The question here is which of 14 crystals of space group P3m1 reaches a minimum direct gap of 0.62 eV, within 0.08 eV. Candidates are calculated one after the other with PBEsol, using GPAW 26.7.0. All crystal structures in this set come from an earlier relaxation with r2SCAN. For every candidate, the mean atomic mass is already known. It is given in the following table.

```
candidate    mean atomic mass (u)
ScInN2                       46.9
InAlN2                       42.5
MgCd3Te2Se2                  96.8
AlInAs2                      72.9
Zn2SeS                       60.4
ZnCdSeS                      72.2
SiC                          20.0
BeCd2SeS2                    62.8
Al2AsP                       40.0
ZnCd3Te2Se2                 102.0
BeCd2Se3                     78.5
GaInN2                       53.1
Zn2TeSe                      84.3
AlIn5As2P4                   72.9
```

Within crystals of space group P3m1, previous results show an opposite trend between the two properties: as the mean atomic mass increases, the minimum direct gap mostly decreases. The next candidate is chosen with this in mind.

1. First, ScInN2 is calculated. Its minimum direct gap is 1.38 eV.
2. That is above the target. The next candidate therefore has a higher mean atomic mass: ZnCdSeS, at 72.2 u, which gives 0.70 eV.

It matches the target of 0.62 eV, so the search ends here.